The question is at which strain along [110] under uniaxial stress the band gap of ZrHfTi2O8 (P422) reaches 4.607 eV, within 0.005 eV. Calculations with HSE06 in VASP 6.6.1 answer it. The crystal structures had been relaxed beforehand with r2SCAN. Runs could be performed at -4.5, -3, -1.5 and 0 % and at no other settings.

The first run, at -4.5 %, gives 4.497 eV.

The value from the first run, made at an extreme setting, lies below the target. With the search thus confined to one side, -1.5 % follows and gives 4.588 eV.

Since the last step fell short in the right direction, the next run goes on to 0 % and gives 4.605 eV.

This is close enough to the target, and three runs suffice.